Screening crystals with the rock-salt structure by density

The question is which of 10 crystals with the rock-salt structure has a density of 6.99 g/cm³, within 0.30 g/cm³. The density is calculated with PBE+D3(BJ) in VASP 6.6.1, one candidate at a time.

For every candidate, the mean atomic mass is already available. The list follows.

| candidate | mean atomic mass (u) |
|---|---|
| RbCl | 60 |
| MgSb | 73 |
| TaN | 97 |
| LiCl | 21 |
| CsCl | 84 |
| NaCl | 29 |
| KCl | 37 |
| InAs | 95 |
| HgS | 116 |
| ScAs | 60 |

Candidates are chosen with one trend in mind. In earlier results for crystals with the rock-salt structure, those with a higher mean atomic mass mostly show a higher density.

The first crystal tried is KCl, with a density of 2.01 g/cm³.

This lies below the target. Next is MgSb, whose mean atomic mass is higher, at 73 u. Its result is 4.87 g/cm³.

From a straight line through the last two results, the mean atomic mass should be about 100 u. TaN, with 97 u, is the nearest one left. It gives 15.31 g/cm³.

A linear estimate from the last two results points to a mean atomic mass near 78 u. The closest remaining candidate is CsCl (84 u). Its result is 3.31 g/cm³.

The last two results, joined by a straight line, suggest a mean atomic mass of about 88 u. InAs is nearest among those left, at 95 u. It gives 6.89 g/cm³.

This crystal reaches 6.99 g/cm³ within the tolerance. The search stops here.